The question here is at which pressure the volume per atom of Al3In3P2N4 (P3m1) reaches 14.9 Å³, within 0.1 Å³. Calculations with MACE-MPA-0 in MACE 0.3.16 answer it. Since the calculations can only be done at 0, 3, 6 and 9 GPa, the question really comes down to which of these settings gets closest.

Starting at 6 GPa, the value is 15.2 Å³. The current result is too high, and pressure lowers the volume per atom. Putting those two together, the next setting to try was 9 GPa. It gave 14.9 Å³. Since this is within the tolerance, the search is finished, with two runs in total.